Progress on adjusting strain along [0001] under uniaxial stress to bring the minimum direct gap of MgCN2 (R-3m) to a target value

The question for MgCN2 (R-3m) is at which strain along [0001] under uniaxial stress its minimum direct gap reaches 6.967 eV, within 0.009 eV. We answer it with evGW0@r2SCAN calculations in VASP 6.6.1. The crystal structures were relaxed beforehand with HSE06, a different method from the one used for these values. The available settings are -3, -2, -1 and 0 %, and any answer must come from this list.

A first run at -3 % yields 6.782 eV. The first run already used the setting at the end of the range, and its value came out too low. Only settings on one side remain, so the next run used -1 %, which gave 6.915 eV. Taking a straight line through the last two runs, we expect the target near -0.2 %. The run at 0 %, the nearest setting available, gives 6.969 eV. This lies close enough to the target value of 6.967 eV, so no further runs are needed.